At which biaxial strain in the (11-20) plane does the volume per atom of AlGa2P2N (P3m1) come to 16.89 Å³, within 0.01 Å³? I answered this with calculations using MACE-MPA-0+D3(BJ) in MACE. Only -1.5, -1, -0.5 and 0 % can be used as settings.

Starting at −1 %, I obtain 16.80 Å³.
I found the value to be too low. As stretching a crystal usually gives it more volume, the next setting to try was −0.5 %, and it gave 16.89 Å³.
This falls within the tolerance, which ends the search after two runs.